## Searching among crystals that contain yttrium for a target minimum direct gap

I searched 11 crystals that contain yttrium for one with a minimum direct gap of 3.434 eV, allowing 0.100 eV either way. The minimum direct gap of each candidate came from a separate WC calculation in SIESTA 5.4.2.

Earlier calculations give the formation energy for every candidate, listed here:

| candidate | formation energy (eV/atom) |
|---|---|
| YInN2 (R3m) | -0.938 |
| YNbO4 (P2/c) | -3.319 |
| LaYAl2O6 (Imm2) | -3.491 |
| Y2Si3N4O3 (P-42_1m) | -2.321 |
| LaYO3 (P3m1) | -3.710 |
| YVO4 (I4_1/amd) | -3.190 |
| La4Y2O9 (C2/m) | -3.614 |
| Y3GaN4 (R-3m) | -1.604 |
| LuYO3 (I4/mcm) | -3.341 |
| Ba2YTaO6 (C2/m) | -3.399 |
| YAgO2 (P6_3/mmc) | -2.452 |

Among crystals that contain yttrium, a higher formation energy has mostly gone with a smaller minimum direct gap in earlier results. I used that to guide the choice. I started with YInN2, which gives 0.876 eV. Since the value falls short, the next candidate is YVO4, whose formation energy of -3.190 eV/atom is lower. The result is 2.860 eV. Too low, so the next choice is a crystal whose formation energy is lower. That is La4Y2O9, at -3.614 eV/atom, and it comes out at 3.962 eV. From a linear estimate based on the last two results, a formation energy of about -3.411 eV/atom is needed. Among the remaining crystals Ba2YTaO6, at -3.399 eV/atom, is nearest to that. It gives 3.469 eV. This crystal is the answer, since its result is within the tolerance of the target.